I want to know at which strain along [0001] under uniaxial stress the transverse strain of B2SbP (R3m) comes to −0.20 %, within 0.04 %. To find out, I run PBEsol calculations in VASP. The settings at which I am able to carry out runs are -3, -1.5, +1.5 and +3 %.

My first run is at −1.5 %. The result is 0.21 %.

My result is too high at this point. Since a crystal that is stretched in one direction usually shrinks across it, the next setting should be +1.5 %. It gives −0.18 %.

This is within the tolerance, so the search ends here.